We ask which of 15 crystals that contain titanium has a density of 2.533 g/cm³, within 0.300 g/cm³. We compute the density for one candidate at a time with MS2 in GPAW. The mean atomic mass is already known for every candidate, as listed below.

```json
[
  {"candidate": "PbTiO3 (cubic perovskite)", "mean atomic mass (u)": 60.6},
  {"candidate": "TiAu (CsCl type)", "mean atomic mass (u)": 122.4},
  {"candidate": "CaTiSO2 (P4/mmm)", "mean atomic mass (u)": 30.4},
  {"candidate": "TiMnIrGe (F-43m)", "mean atomic mass (u)": 91.9},
  {"candidate": "TiGe (zinc blende)", "mean atomic mass (u)": 60.2},
  {"candidate": "TiGaAu (half-Heusler)", "mean atomic mass (u)": 104.9},
  {"candidate": "TiNiSn (half-Heusler)", "mean atomic mass (u)": 75.1},
  {"candidate": "CaTiO3 (cubic perovskite)", "mean atomic mass (u)": 27.2},
  {"candidate": "TiAg2WO6 (R3)", "mean atomic mass (u)": 54.3},
  {"candidate": "TiNiGe (Pnma)", "mean atomic mass (u)": 59.7},
  {"candidate": "BaTiO3 (cubic perovskite)", "mean atomic mass (u)": 46.6},
  {"candidate": "TiO2 (P3_221)", "mean atomic mass (u)": 26.6},
  {"candidate": "TiPbSO2 (P4/mmm)", "mean atomic mass (u)": 63.8},
  {"candidate": "BaTiO3 (Amm2)", "mean atomic mass (u)": 46.6},
  {"candidate": "TiRhAs (half-Heusler)", "mean atomic mass (u)": 75.2}
]
```

Earlier results for crystals that contain titanium show that a higher mean atomic mass mostly goes with a higher density. This trend guides the choice of candidates.

1. We start with CaTiO3, which gives 3.915 g/cm³.
2. The result is too high. We therefore pick a crystal with a lower mean atomic mass: TiO2, at 26.6 u. It gives 2.408 g/cm³.

It matches 2.533 g/cm³ within the tolerance. The search ends after two runs.